We want a crystal with a refractive index of 1.637, to within 0.030, from a list of 12 crystals of the CsCl type. The calculations, with PBEsol in VASP 6.6.1, go one candidate at a time. Here is the band gap for each candidate, as found in earlier calculations.

```json
[
  {"candidate": "CsF", "band gap (eV)": 6.0},
  {"candidate": "TlI", "band gap (eV)": 1.3},
  {"candidate": "KI", "band gap (eV)": 3.3},
  {"candidate": "AgCl", "band gap (eV)": 0.4},
  {"candidate": "KCl", "band gap (eV)": 4.9},
  {"candidate": "CsH", "band gap (eV)": 2.5},
  {"candidate": "TlCl", "band gap (eV)": 1.8},
  {"candidate": "CsCl", "band gap (eV)": 5.2},
  {"candidate": "KBr", "band gap (eV)": 3.9},
  {"candidate": "LiCl", "band gap (eV)": 4.4},
  {"candidate": "LiI", "band gap (eV)": 2.2},
  {"candidate": "CsI", "band gap (eV)": 3.8}
]
```

Earlier results for crystals of the CsCl type show that those with a larger band gap mostly have a lower refractive index. This trend guides the choice among the candidates. We start with KBr. Its refractive index is 1.724. Too high, so we move to a larger band gap. The choice is LiCl, whose band gap is 4.4 eV, and its result is 1.795. With LiCl, the value went the wrong way despite the rule of thumb. Clearly the band gap is not the only factor, and the search continues. To bring the value down toward the target, we take CsCl, with a larger band gap of 5.2 eV. Its result is 1.724. The last result lies above the target, which calls for a larger band gap. The candidate CsF, at 6.0 eV, yields 1.653. The calculation for CsF gives 1.653, close enough to 1.637, and the search ends after four runs.